We search 15 crystals that contain aluminium for a minimum direct gap of 4.6 eV, within 0.2 eV. Each candidate is calculated in turn with PW91 in ABINIT. Before these calculations, the structures were relaxed with a different method, PBE. The known mean atomic mass of the candidates is as follows.

| candidate | mean atomic mass (u) |
|---|---|
| GaAlN2 (P3m1) | 31 |
| ScAlO3 (R3c) | 24 |
| YAlO3 (cubic perovskite) | 33 |
| AlGaInP3 (P3m1) | 51 |
| Ga3AlN4 (Pm) | 37 |
| AlInO3 (R3c) | 38 |
| Sc2AlGaIn2N6 (Pm) | 42 |
| Al2AsP (R3m) | 40 |
| Sc3AlN4 (Cmmm) | 27 |
| AlIn3O6 (R3) | 47 |
| Al3GaO6 (R-3) | 25 |
| InAlSb2 (R3m) | 96 |
| AlIn3N4 (Cmmm) | 53 |
| GaAlN2 (P-4m2) | 31 |
| ScAlN2 (C2/m) | 25 |

Earlier results for crystals that contain aluminium show that those with a higher mean atomic mass mostly have a smaller minimum direct gap. This guides the choice of candidate.

1. The search begins with AlIn3O6, which gives a minimum direct gap of 1.7 eV.
2. Too low. The next candidate should have a lower mean atomic mass. ScAlO3, at 24 u, gives 4.8 eV.

This is the crystal that was sought.